## Finding a crystal with a chosen electron affinity among films that contain nitrogen

For a set of 10 films that contain nitrogen, the task is to find one with an electron affinity of 2.0 eV, within 0.1 eV. Candidates are calculated one by one with HSE06 in VASP. The crystal structures had been relaxed with r2SCAN before these calculations.

The band gap of each candidate is known from earlier calculations and is listed in the table below.

```
candidate	crystal structure	film	band gap (eV)
CdSiSbN(11-20)	P3m1	9.8 Å	1.4
Al2In2P3N(11-20)	P3m1	9.6 Å	1.6
Al3InN4(010)	Cm	4.8 Å	2.2
Li5NCl2(11-20)	R-3m	9.0 Å	2.5
AlGa3PN3(010)	Cm	8.3 Å	2.3
In2AsN(100)	Pmn2_1	3.9 Å	2.4
Si2GeN4(010)	P2_1/m	5.9 Å	2.9
GaN(110)	rock salt	10.5 Å	0.8
Sc2AlIn3N6(010)	C2/m	14.4 Å	1.2
In5AsP3N(010)	Imm2	4.1 Å	1.2
```

The choice was guided by earlier results for films that contain nitrogen, among which those with a larger band gap mostly have a smaller electron affinity. Starting with GaN(110), the calculated electron affinity is 4.4 eV. Because this is too high, we move to a larger band gap and calculate Li5NCl2(11-20), whose band gap is 2.5 eV. This gives 1.6 eV. The last two results give a linear estimate of about 2.3 eV for the band gap. Among the candidates left, AlGa3PN3(010) is closest with 2.3 eV, and its result is 3.4 eV. A straight line through the last two results puts the target at a band gap of about 2.5 eV. Of the remaining candidates, In2AsN(100) comes nearest (2.4 eV), and it gives 3.3 eV. The closest result in this search was 1.6 eV for Li5NCl2(11-20). Based on the rule used and on all results so far, the wanted crystal needs a band gap between 2.4 eV and 2.5 eV, and none of the remaining candidates has one. The search therefore ends without finding it.